Consider 15 crystals of space group R3m. Using PET-MAD-S 1.6 in UPET, we calculate the maximum zone-centre phonon frequency without LO shift candidate by candidate until one reaches 697 cm⁻¹ within 20 cm⁻¹.

Each candidate is listed below together with its mean atomic mass, which is known beforehand.

```
candidate    mean atomic mass (u)
K4BeAsP                      38.8
TiMoCN                       42.5
Zn5SeS4                      53.4
Ga3In2Sb4P                   95.7
ZnHg4S5                     102.8
MgSnN2                       42.8
GaBSb2                       81.0
Hf2Ti2C3N                    62.8
Al3B2As3P2                   38.9
Al3B2Sb3As2                  61.8
VGaC2                        36.2
Zn2Cd2HgS5                   71.6
GaInSbP                      84.3
CaSnNCl                      52.1
TiWPC                        68.7
```

For crystals of space group R3m, earlier results indicate that mean atomic mass and maximum zone-centre phonon frequency without LO shift mostly run against each other. A higher mean atomic mass tends to mean a smaller value of maximum zone-centre phonon frequency without LO shift, and we let this steer the search.

First we calculate ZnHg4S5 and obtain a maximum zone-centre phonon frequency without LO shift of 317 cm⁻¹. That falls short, so we pick a candidate with a lower mean atomic mass, namely Hf2Ti2C3N (62.8 u), which yields 698 cm⁻¹. We have therefore found the crystal we were looking for, after two runs in total.